Which biaxial strain in the (0001) plane brings the strain normal to the plane of Zn3TlAs2P (P-6m2) to -1.052 %? We accept results within 0.080 %. Each run is done with VASP 6.6.1 at the r2SCAN level. Only the settings -1, -0.5, +0.5 and +1 % are available for runs.

Starting point: -0.5 %. This gives 0.285 %.

The last result is too high. The relevant physics is that a crystal that is stretched in a plane usually gets thinner across it. +0.5 % lies on the side this suggests. Its result is -0.411 %.

A straight line through the last two points hits the target near +1.42 %. Running at +1 %, the closest setting, gives -1.020 %.

This value is close enough to the target of -1.052 %. The search took three runs.

The table below lists every run described above, in the order it was made.

| strain (%) | normal strain (%) |
|---|---|
| -0.5 | 0.285 |
| 0.5 | -0.411 |
| 1 | -1.020 |